The task is to find, among 10 films with (110) faces that contain palladium, one whose maximum atomic spin moment is 3.806 μB, within 0.100 μB. Candidates are calculated one after another with PBE in GPAW. The table below lists the density of states near the Fermi level for each candidate, taken from earlier calculations.

```
candidate,crystal structure,film,DOS within 0.2 eV of the Fermi level (states/eV per atom)
FePd(110),P4/mmm,11.5 Å,0.88
Fe3Pd2Pt(110),P4/mmm,5.8 Å,0.94
Fe2PdPt(110),P4/mmm,7.7 Å,0.98
MnCo2Pd(110),P4mm,7.8 Å,0.89
NiAu2Pd(110),P4/mmm,6.2 Å,1.28
MnAlNiPd(110),P4mm,8.3 Å,0.47
MnCoPd2(110),Pmmm,4.4 Å,1.02
Co2PdPt(110),Pmmm,8.7 Å,1.25
NiPd(110),P4/mmm,7.7 Å,1.70
MnZnPd2(110),Pmmm,4.5 Å,0.43
```

We choose candidates with one rule in mind: in earlier results for films with (110) faces that contain palladium, those with a higher density of states near the Fermi level mostly had a smaller maximum atomic spin moment.

Candidate one: NiAu2Pd(110). Result: 0.709 μB.

That's too low, so next is a crystal with a lower density of states near the Fermi level: MnZnPd2(110), at 0.43 states/eV per atom. It gives 3.935 μB.

A linear estimate based on the last two results gives a density of states near the Fermi level of about 0.46 states/eV per atom. The closest remaining candidate, MnAlNiPd(110) with 0.47 states/eV per atom, gives 3.875 μB.

That matches the target within the tolerance. This crystal is the one we were looking for.